**Finding the biaxial strain in the (001) plane at which Li2Zn5Pt5 (Cmm2) reaches a target density**

Sought: the biaxial strain in the (001) plane that brings the density of Li2Zn5Pt5 (Cmm2) to 11.37 g/cm³, within 0.01 g/cm³. Each run uses PBEsol in SIESTA. The choice is limited to -1.5, -1, -0.5 and 0 %, since calculations are possible at these settings and at no others.

First, 0 %: the run gives 11.14 g/cm³. It is known that stretching a crystal usually lowers its density. Because the current value is too low, the next run used -1 % and obtained 11.29 g/cm³. A straight line through the last two runs reaches the target at about -1.53 %. The nearest available setting, -1.5 %, gives 11.37 g/cm³. Since the result is within the tolerance, the search ends.

All runs are collected in the following table in the order they were carried out.

```
strain (%)  density (g/cm³)
0                     11.14
-1                    11.29
-1.5                  11.37
```